**Tuning the volume per atom of FeCo2NiB2 (Cm) by biaxial strain in the (010) plane**

For FeCo2NiB2 (Cm), we seek the biaxial strain in the (010) plane giving a volume per atom of 8.565 Å³, with a tolerance of 0.020 Å³, from PBEsol calculations carried out in VASP 6.6.1. Calculations are available only at -2, -1, 0, +1 and +2 %.

At 0 %, the first calculation yields 8.484 Å³.

It is known that stretching a crystal usually gives it more volume. As the result was too low, the search moved to +1 % and obtained 8.564 Å³.

This result lies within the tolerance, which ends the search after two runs.